The aim is to find the biaxial strain in the (0001) plane at which the maximum atomic spin moment of FeCoNi2 (R-3m) reaches 2.305 μB, within 0.005 μB. This is determined by calculations with AM05 in VASP 6.6.1. Calculations are available only at the following settings: -1.5, -1, -0.5 and 0 %.

The first run, at 0 %, gives 2.370 μB.
At the extreme setting used first, the computed value is too high. The remaining settings lie on a single side, and -0.5 % is taken next. It gives 2.336 μB.
On a linear estimate from the last two runs, the target lies near -0.96 %. The closest setting available is -1 %, and the result there is 2.302 μB.
This value agrees with the target of 2.305 μB within the tolerance, so no further run is required.

The runs described above are listed below in the order in which they were performed.

| strain (%) | max. spin moment of an atom (μB) |
|---|---|
| 0 | 2.370 |
| -0.5 | 2.336 |
| -1 | 2.302 |